# Locating the share of Sb replaced by Bi at which Sb4Te3Se3 (C2/m) attains a prescribed formation energy

We ask what share of Sb replaced by Bi brings the formation energy of Sb4Te3Se3 (C2/m) to -0.23 eV/atom, allowing a deviation of 0.01 eV/atom. The answer is sought through calculations with r2SCAN+D3(BJ) in GPAW 26.7.0. Runs are possible at no settings other than 0, 25, 50, 75 and 100 %, so the question can be answered only to within the spacing of this set.

A first calculation at 0 % yields -0.19 eV/atom.

The search began at an end of the available settings, where the result proved too high. With every remaining option on the opposite side, the natural next step was 50 %, and it produced -0.27 eV/atom.

A straight line through the last two runs reaches the target at about 25 %. The nearest available setting is 25 %, which gives -0.23 eV/atom.

This lies within the tolerance, and the search ends here.

Taken together, the runs form the sequence set out in the following table.

\begin{tabular}{lr}
\hline
share replaced (\%) & formation energy (eV/atom) \\
\hline
0 & -0.19 \\
50 & -0.27 \\
25 & -0.23 \\
\hline
\end{tabular}